Maximum zone-centre phonon frequency without LO shift across crystals of space group P-4m2: search for a target value

This search looks through 10 crystals of space group P-4m2 for a maximum zone-centre phonon frequency without LO shift of 385.36 cm⁻¹, within 9.00 cm⁻¹. I ran PET-MAD-S 1.6 calculations in UPET 0.3.1 for one candidate after another.

The volume per atom of each candidate is known from earlier calculations and is listed below.

| candidate | volume per atom (Å³) |
|---|---|
| CsYCdN2 | 24.9 |
| MgZnTe2 | 31.0 |
| Ca3Zr3Sn2C2 | 21.1 |
| HgZnTe2 | 31.8 |
| GePb3 | 36.6 |
| AlIn5P6 | 24.8 |
| Mg4Te3S | 30.6 |
| RbGaCuAs2 | 26.5 |
| AlInBi2 | 35.2 |
| Mg2PbP2 | 22.2 |

Among crystals of space group P-4m2, earlier results indicate that a larger volume per atom usually comes with a lower maximum zone-centre phonon frequency without LO shift. This tells me which candidate to try. I began with GePb3, whose maximum zone-centre phonon frequency without LO shift I calculated as 181.55 cm⁻¹. To bring the value up, I picked RbGaCuAs2, with a smaller volume per atom (26.5 Å³), and got 239.68 cm⁻¹. The result is below the target. Next came Mg2PbP2, with a smaller volume per atom of 22.2 Å³, which gave 264.19 cm⁻¹. Since the value falls short of the target, I took Ca3Zr3Sn2C2, whose volume per atom is smaller at 21.1 Å³. The result was 602.08 cm⁻¹. None of the candidates met the target of 385.36 cm⁻¹. From the search rule and the results of four runs, I expect the wanted crystal to have a volume per atom between 21.1 Å³ and 22.2 Å³. No untried candidate lies in that interval. My closest result is 264.19 cm⁻¹, for Mg2PbP2.